The search asks which of 10 crystals that contain oxygen has a density of 10.58 g/cm³, within 0.20 g/cm³. The density is calculated with SevenNet-l3i5+D3(BJ) in SevenNet 0.13.0, one candidate at a time. The table below gives the mean atomic mass of each candidate, which was already known before the search began.

<table>
<tr><th>candidate</th><th>structure</th><th>mean atomic mass (u)</th></tr>
<tr><td>LaAl2BiO6</td><td>P4/nbm</td><td>49.8</td></tr>
<tr><td>ZrHfSi2O8</td><td>I-4m2</td><td>37.8</td></tr>
<tr><td>LiZr2AlO6</td><td>Pmm2</td><td>31.2</td></tr>
<tr><td>HfO2</td><td>P4_2/nmc</td><td>70.2</td></tr>
<tr><td>In2SiGeO7</td><td>Cm</td><td>40.2</td></tr>
<tr><td>MgTi2O5</td><td>Cmcm</td><td>25.0</td></tr>
<tr><td>MgZn2O3</td><td>Cmc2_1</td><td>33.8</td></tr>
<tr><td>MgZnO2</td><td>Cmmm</td><td>30.4</td></tr>
<tr><td>Ga4GeO8</td><td>C2/m</td><td>36.9</td></tr>
<tr><td>PbTiO3</td><td>Amm2</td><td>60.6</td></tr>
</table>

Among crystals that contain oxygen, earlier results indicate that a higher mean atomic mass mostly goes with a higher density, so the search was steered by the mean atomic mass of each candidate. Calculating MgZn2O3 first yields a density of 4.66 g/cm³. Being below the target, this calls for a higher mean atomic mass. The next candidate is therefore HfO2, whose mean atomic mass of 70.2 u leads to 10.57 g/cm³. That result matches the target of 10.58 g/cm³, so this crystal is the one that was sought.